**Screening crystals that contain strontium for a target formation energy**

Which of 11 crystals that contain strontium has a formation energy of -3.7455 eV/atom within 0.1000 eV/atom is determined by LDA calculations in VASP, one candidate at a time. The table lists the mean nearest-neighbour distance of the candidates, taken from earlier calculations.

```
candidate             structure  mean nearest-neighbour distance (Å)
SrAu2S4                  I4_1/a                                 2.43
SrCaTe2                    R-3m                                 3.16
Ba2SrCaSn4O12            I4/mmm                                 2.18
SrGeSe3        cubic perovskite                                 2.70
SrCaZr2O6                  Imm2                                 2.13
SrAu4P2                    R-3m                                 2.62
Sr3ZrTi2O9                P-3m1                                 2.10
SrRuO3                     Cmcm                                 2.07
SrGaSO2                  P4/mmm                                 2.22
Sr2HfRuO6                P4/mcc                                 2.10
Sr2HfTiO6                  I4/m                                 2.08
```

Among crystals that contain strontium, a larger mean nearest-neighbour distance has mostly gone with a higher formation energy in earlier results. The search uses this as a guide. The first candidate is SrAu4P2, with a formation energy of -0.3103 eV/atom. This is too high, so a crystal with a smaller mean nearest-neighbour distance is next: Sr2HfTiO6, at 2.08 Å. It gives -3.6996 eV/atom. The result meets the target of -3.7455 eV/atom within tolerance, and the search ends with this crystal after two runs.